### The pressure at which GeSnN2 (R-3m) reaches a given density

At which pressure does the density of GeSnN2 (R-3m) reach 7.353 g/cm³, within 0.020 g/cm³? Calculations with r2SCAN in the unnamed plane-wave code answer this. The available settings are 0, 2.5, 5 and 7.5 GPa, and no others.

At 0 GPa, the first run gives 7.035 g/cm³. The result is too low. Recall that pressure raises the density. We therefore try 5 GPa and get 7.250 g/cm³. From the last two runs, a straight line puts the target at about 7.4 GPa. The nearest setting is 7.5 GPa. There we get 7.349 g/cm³. That is close enough. The search took three runs.

The runs are collected in the following table, in the order they were made.

```
pressure (GPa)	density (g/cm³)
0	7.035
5	7.250
7.5	7.349
```